Among 10 crystals of space group I-4m2 that contain phosphorus, the aim was to find one with a minimum optical phonon frequency of 36.7 cm⁻¹ within 3.0 cm⁻¹. The minimum optical phonon frequency was calculated for one candidate at a time with PBEsol in Quantum ESPRESSO 7.5.

Previously calculated values of the mean nearest-neighbour distance for the candidates are summarised below.

```
candidate,mean nearest-neighbour distance (Å)
SrLiGaP2,2.6006
Al5As3P2,2.4107
AlIn4P5,2.4929
GaB2P3,2.0507
Al2GaAs2P,2.4168
AlGa2Sb2P,2.5277
Ga2BP3,2.1897
In5SbAs2P2,2.6128
InB2PN2,1.8184
Al2BP3,2.2000
```

The choice was guided by earlier results for crystals of space group I-4m2 that contain phosphorus, in which a larger mean nearest-neighbour distance mostly went with a lower minimum optical phonon frequency.

The first candidate was SrLiGaP2, for which the minimum optical phonon frequency came out as 82.7 cm⁻¹. The result was too high, so a crystal with a larger mean nearest-neighbour distance was chosen next: In5SbAs2P2, with a mean nearest-neighbour distance of 2.6128 Å. It gave 35.8 cm⁻¹. This crystal met the requirement, and the search ended after two runs.